This section identifies which of 12 crystals that contain hafnium has a formation energy of −1.0700 eV/atom, within 0.1000 eV/atom. The formation energy is calculated for one candidate at a time with r2SCAN in VASP.

From earlier calculations, the candidates have the following values of mean nearest-neighbour distance.

```
candidate,structure,mean nearest-neighbour distance (Å)
HfTaC2,R-3m,2.2582
Hf3Nb3C4,P3m1,2.2028
HfNb2NiSi4,Pm,2.4228
HfTiPb2O6,Imm2,2.0445
ZrHf3Si4,Pm,2.5813
Hf2TiNbO8,I-42m,1.9739
ZrHfTi2Mo2N6,Pm,2.1132
Hf2TiC3,I4/mmm,2.2241
HfWO4,P-42_1m,1.9858
NaHf2BiO6,Fm-3m,2.2045
Ca3HfMoO7,I4mm,2.1028
HfAlCo2,P4/mmm,2.5789
```

The choice of candidates rests on a trend seen in earlier results for crystals that contain hafnium, where a larger mean nearest-neighbour distance mostly comes with a higher formation energy.

The initial calculation, for HfWO4, yields −2.8067 eV/atom.

This is too low, so a crystal with a larger mean nearest-neighbour distance is taken next: HfTaC2, whose mean nearest-neighbour distance is 2.2582 Å. It gives −1.0006 eV/atom.

This crystal thus meets the target of −1.0700 eV/atom within the tolerance and ends the search after two runs.